### Selecting from crystals that contain silver by maximum zone-centre phonon frequency without LO shift

Using SevenNet 0.13.0 with SevenNet-l3i5, we go through 15 crystals that contain silver, one at a time, to find a maximum zone-centre phonon frequency without LO shift of 163 cm⁻¹ within 20 cm⁻¹. From earlier calculations we already know the volume per atom of each candidate:

```
candidate           volume per atom (Å³)
CuAgF2 (P4/mmm)                     14.2
V2GaAg4Si (R-3m)                    16.4
AlAg (P-3m1)                        17.0
KAg2SbTe4 (I-42m)                   36.8
InAg9SnSb (P4mm)                    19.6
Th2Ag (I4/mcm)                      28.3
In3Ag2AuSn2 (Pm)                    24.7
Mg2Zn2AgAu (P-6m2)                  17.9
CdAg2SnS4 (Ama2)                    25.4
ZrAgSiAs (P4/nmm)                   18.0
GaAgO2 (Cmmm)                       15.2
Ni3Ag2AuSn2 (Pmm2)                  16.0
CuAgCl2 (P4/mmm)                    19.8
NiAg (R-3m)                         14.7
Ta8Ag2O21 (C2/m)                    11.7
```

We let earlier results for crystals that contain silver guide the choice. In those, the ones with a larger volume per atom mostly have a lower maximum zone-centre phonon frequency without LO shift.

First up is GaAgO2. Its maximum zone-centre phonon frequency without LO shift is 612 cm⁻¹. Since the result is above the target, we pick a crystal with a larger volume per atom, namely Th2Ag (28.3 Å³). It gives 158 cm⁻¹. That meets the target of 163 cm⁻¹, and this crystal is the one we were after.